**A search among crystals of space group Cm for a crystal with a given longitudinal speed of sound**

We look for a crystal among 10 crystals of space group Cm whose longitudinal speed of sound is 7.9 km/s, to within 0.2 km/s. Each candidate is calculated separately with r2SCAN, using the unnamed plane-wave code. For each candidate, the volume per atom is known from previous calculations, as listed here.

| candidate | volume per atom (Å³) |
|---|---|
| TaAgPt3 | 15.9 |
| Hg2SeS | 27.8 |
| Sc2AlBP4 | 19.3 |
| Sc2AlGaN4 | 10.2 |
| Li2GeSe3 | 24.0 |
| ZnCd3Te2SeS | 29.3 |
| Sc2SiGeO7 | 12.0 |
| Cu2HgGeTeSeS2 | 22.8 |
| AlIn2BP4 | 20.5 |
| Hg4SeS3 | 26.9 |

The choice is guided by earlier results for crystals of space group Cm. In those, crystals with a larger volume per atom mostly show a lower longitudinal speed of sound.

We start with Cu2HgGeTeSeS2 and obtain a longitudinal speed of sound of 4.0 km/s.

That is too low, so a crystal with a smaller volume per atom is next: Sc2SiGeO7, with a volume per atom of 12.0 Å³. It gives 8.0 km/s.

That meets the target of 7.9 km/s, so the search stops with this crystal.